This study addressed the strain along [111] under uniaxial stress required for a transverse strain of 0.176 % in GaP (zinc blende), within 0.030 %. The transverse strain was calculated with PET-OMat-S using UPET 0.3.1. Only the settings -2, -1, +1 and +2 % were available for the calculations.

The starting point was -2 %, with a result of 0.372 %. Because a crystal that is stretched in one direction usually shrinks across it and the last result was too high, the search proceeded to -1 %. This run gave 0.177 %. With this value within the tolerance, the search ended.